### Tuning the density of AlB5N6 (Amm2) by pressure

The question is at which pressure the density of AlB5N6 (Amm2) reaches 2.666 g/cm³, to within 0.020 g/cm³. We answer it by calculation with rev-vdW-DF2 in VASP. It is worth stating the constraint explicitly: the only settings available for runs are 0, 2, 4 and 8 GPa.

At 0 GPa, the starting point, the result is 2.325 g/cm³. The value so far is too low. Since pressure raises the density, the next setting should lie on the side this indicates, and so we take 2 GPa, which gives 2.446 g/cm³. The straight line through the two most recent results crosses the target close to 5.6 GPa. So we run at 4 GPa, the nearest setting, and get 2.534 g/cm³. A linear estimate from the last two runs puts the target at roughly 7.0 GPa. The nearest setting is 8 GPa, which gives 2.669 g/cm³. That lies within the tolerance of the target, so the search ends here.